Selecting from crystals of space group Pm-3m by band gap

This record asks which of 10 crystals of space group Pm-3m has a band gap of 1.44 eV, to within 0.09 eV. The band gap is calculated for one candidate at a time with WC in ABINIT 10.8.3. All structures were relaxed with PBEsol in an earlier step, and were not relaxed again for these calculations. The candidates and their previously known mean atomic mass are listed here.

```
candidate  mean atomic mass (u)
Li3SbTe4                     82
LaB6                         29
Sr3SbN                       80
Mg3AsH3                      22
Li3TaTe4                     89
Mg3PH3                       15
Mg3H3N                       13
Se                           79
Te                          128
Mg3SbH3                      28
```

Earlier work on crystals of space group Pm-3m suggests that their mean atomic masses and band gaps mostly move in opposite directions, a higher mean atomic mass going with a smaller band gap. That guided the selection here. Starting with Se, the calculated band gap is 0.00 eV. With the result too low, the next choice is LaB6, which has a lower mean atomic mass (29 u). The calculation gives 0.00 eV. As the result falls short of the target, the next candidate has a lower mean atomic mass. Mg3H3N (13 u) yields 3.15 eV. On a linear estimate the target corresponds to a mean atomic mass of about 22 u. Among those left, Mg3AsH3 lies closest with 22 u. Its result is 1.90 eV. Taking the last two results as points on a straight line places the target at a mean atomic mass near 25 u. With 28 u, Mg3SbH3 is the nearest remaining candidate. It gives 1.39 eV. This crystal meets the target within the tolerance, and the search finished after five runs.